The question here is at which shear strain between [100] and [001] the mean nearest-neighbour distance of ZrTiPb2O6 (Pmm2) reaches 2.037 Å, within 0.001 Å, and calculations with MACE-MPA-0 in MACE 0.3.16 are used to answer it. At our disposal are runs at the settings 0, +1.12, +2.25 and +3.38 % and at no others, and it is within this set that the answer has to be found.

Starting at 0 %, one obtains 2.046 Å.

The search began at an end of the available settings, where the result proved too high. With every remaining option on the opposite side, the natural next step was +2.25 %, and it produced 2.037 Å. That is close enough to 2.037 Å, so no further run is needed.